Finding the strain along [111] under uniaxial stress that gives ZnS (zinc blende) a target volume per atom

This search looks for the strain along [111] under uniaxial stress at which ZnS (zinc blende) reaches a volume per atom of 19.84 Å³, within 0.01 Å³. I ran the calculations with Stillinger-Weber in LAMMPS. I can only run calculations at the following settings: 0, +0.8, +1.6 and +2.4 %.

The first run, at 0 %, gave 19.75 Å³. At this point the result is too low. I know that stretching a crystal usually gives it more volume, so the next setting to try is +1.6 %. It gave 19.84 Å³. The result lies within the tolerance of the target, so no further runs are needed.